This section locates, by optB88-vdW calculations in SIESTA, the pressure for which the lattice parameter b of WSnSe2S2 (P2/m) equals 3.472 Å within 0.003 Å. Calculations are available only at 0, 1, 2 and 4 GPa.

We begin at 4 GPa, which gives 3.443 Å. It is known that pressure usually shortens the lattice parameters. As the result was too low, the search moved to 1 GPa and obtained 3.486 Å.

A straight line through the last two runs reaches the target at about 2.0 GPa. The nearest available setting, 2 GPa, gives 3.471 Å. With this, the search for 3.472 Å is complete after three runs.